Tuning Al4GaP5 (I-4m2) to a wanted minimum direct gap by varying the biaxial strain in the (001) plane

To find the biaxial strain in the (001) plane that brings the minimum direct gap of Al4GaP5 (I-4m2) to 1.724 eV (within 0.005 eV), I ran a series of PBE calculations with VASP. The settings available are -1, -0.5, 0, +0.5 and +1 %. No other values can be run.

I started at −0.5 %, which gives 1.712 eV. This falls short of the target. To find out which way to move, the next run is at +0.5 %, and it comes out at 1.649 eV. The result moved away from the target, so I went the other way, to −1 %, which gives 1.724 eV. The result is within the tolerance around the target, which ends the search after three runs.